We look for a crystal among 11 crystals that contain aluminium whose minimum direct gap is 5.27 eV, to within 0.20 eV. Candidates are calculated one by one with PBEsol in Quantum ESPRESSO 7.5. The table below lists the volume per atom of each candidate, taken from earlier calculations.

```
candidate,structure,volume per atom (Å³)
AlGaIn2S5O,Cm,18.885
AlGa2In3N6,Cm,13.246
LaYAl2O6,P4/mmm,10.352
Al2S3,Cc,21.258
Al2Ga2AsP3,Fmm2,20.863
Al5BN6,R3,9.621
LiAlO2,P4_12_12,10.489
Al3In2As4P,Imm2,24.304
Y2AlIn3N6,Cm,12.589
Al3InN4,Pm,11.601
Al2O3,Ia-3,8.862
```

For crystals that contain aluminium, earlier results suggest that a larger volume per atom usually comes with a smaller minimum direct gap, and the search follows this. The search begins with Al3InN4, and the result is 2.06 eV. The value lies below the target. The next candidate, Al2O3, has a smaller volume per atom of 8.862 Å³ and yields 5.34 eV. This crystal is the one the search was for. It took two runs to find it.